For LaLuO3 (Pnma), we ask which share of La replaced by Y gives a density of 8.07 g/cm³, with a tolerance of 0.03 g/cm³, and answer it with PBEsol runs in VASP. Runs can be performed at 0, 25, 50, 75 and 100 %, but not at any intermediate setting.

Starting at 25 %, we obtain 8.21 g/cm³.

Too high so far. To see which way to move, we add a run at 50 %, giving 8.07 g/cm³. This lies within the tolerance, which completes the search.